## Searching crystals that contain silicon for a chosen minimum direct gap

Which of 16 crystals that contain silicon has a minimum direct gap of 3.080 eV, within 0.200 eV? We calculate the minimum direct gap for one candidate at a time with HSE06 in VASP.

Earlier calculations give the volume per atom of each candidate:

```
candidate            structure  volume per atom (Å³)
ZnSiO3                    Amm2                13.101
GeSiC2                    P3m1                11.043
CdAg2SiSe2S2                C2                24.066
Li2HgSiTe3S                 Cm                27.781
FeSi                     P2_13                10.522
Au2HgSiTe3S                 Cm                28.747
LiCdAgSiSe4                I-4                24.875
SiC                       P3m1                10.263
MgCuAgSiSe4                I-4                23.674
Si3Sn3N8                    Pm                13.201
Cu2HgSiTe3S                 Cm                25.894
Si3N4                     P31c                10.400
GeSiO3        cubic perovskite                 9.091
ZnSiO3                     R-3                 9.004
ZnSiAs2                  I-42d                21.588
CuAgHgSiSe4                I-4                24.304
```

A guide for crystals that contain silicon: when the volume per atom is larger, the minimum direct gap is mostly smaller. Earlier results show this. The first candidate is CdAg2SiSe2S2. Its minimum direct gap comes out as 1.873 eV. That is too low. So we take a crystal with a smaller volume per atom: ZnSiAs2, at 21.588 Å³. It gives 1.819 eV. The rule of thumb failed for ZnSiAs2. Its result is further from the target, so volume per atom is not the whole story. The search continues. Since the value is too low, the next candidate has a smaller volume per atom. That is Si3Sn3N8, with 13.201 Å³. Its result is 3.054 eV. So this crystal is the one. The search took three runs.